Locating a crystal with a specified band gap among crystals that contain phosphorus

To find a crystal among 16 crystals that contain phosphorus with a band gap of 2.317 eV, within 0.100 eV, the candidates were calculated one by one with HSE06, using VASP. The crystal structures had been relaxed with PBE before these calculations were made.

The search made use of the mean atomic mass, known for every candidate, as listed in the following table.

| candidate | mean atomic mass (u) |
|---|---|
| Y4P2S3 (P-43m) | 57.1 |
| AlSbAsP (P3m1) | 63.7 |
| InBP2 (P-4m2) | 46.9 |
| BP2N (Pmm2) | 21.7 |
| FePCl (Pmn2_1) | 40.8 |
| B4P3N (P-43m) | 18.8 |
| Al4AsP3 (Cm) | 34.5 |
| BeBi3PS4 (P-43m) | 88.4 |
| K4BeAsP (R3m) | 38.8 |
| Li3PSeS3 (Ama2) | 28.4 |
| CaAgP (P-62m) | 59.6 |
| AlP (zinc blende) | 29.0 |
| InBPN (R3m) | 42.7 |
| Ga4AsP3 (P-43m) | 55.8 |
| BaNa2MgPNO8 (P3) | 27.2 |
| HoP (rock salt) | 98.0 |

Earlier results for crystals that contain phosphorus showed that those with a higher mean atomic mass mostly had a smaller band gap, and this guided the choice of candidates.

For the first candidate, HoP, the calculation gave a band gap of 0.000 eV. To bring the value up, the search moved to a lower mean atomic mass: AlSbAsP, with 63.7 u, gave 0.424 eV. The value fell short of the target, and Al4AsP3, whose mean atomic mass of 34.5 u was lower, was calculated next. It gave 2.195 eV. A straight line through the last two results gave about 32.5 u for the mean atomic mass at the target. The candidate left closest to this was AlP, at 29.0 u, and it gave 2.357 eV. This crystal therefore matched the target of 2.317 eV, and the search was complete after four runs.